Search for the biaxial strain in the (010) plane that sets the density of WMoSi4 (P2)

The aim is to find the biaxial strain in the (010) plane at which WMoSi4 (P2) has a density of 8.058 g/cm³, within 0.009 g/cm³. The density is calculated with SevenNet-0 in SevenNet 0.13.0. Calculations are available only at -1.6, -0.8, 0, +0.8 and +1.6 %.

The search begins at +0.8 %, with a result of 7.931 g/cm³.

So far the value is too low. The next setting, -0.8 %, is chosen on the side indicated by the fact that stretching a crystal usually lowers its density, and it gives 8.019 g/cm³.

The last two runs, joined by a straight line, point to about -1.51 %. At -1.6 %, the nearest available setting, the result is 8.056 g/cm³.

This meets the target of 8.058 g/cm³ within the tolerance, and no further runs are needed.

All runs from this section are summarized below in chronological order.

| strain (%) | density (g/cm³) |
|---|---|
| 0.8 | 7.931 |
| -0.8 | 8.019 |
| -1.6 | 8.056 |